For Cu2Au (I4/mmm), the strain along [110] under uniaxial stress is varied until the calculated transverse strain equals -0.168 % within 0.030 %. All runs use PBEsol in VASP. Calculations are available only at the settings -1, -0.5, +0.5 and +1 %.

The initial run is made at -0.5 % and gives 0.171 %. It is established that a crystal that is stretched in one direction usually shrinks across it. Since the value so far is too high, the search moved to +1 %, where the calculation gave -0.337 %. A linear estimate from the last two results places the target near +0.50 %. The closest setting that can be used is +0.5 %, and it yields -0.169 %. The result falls within the tolerance, which ends the search after three runs.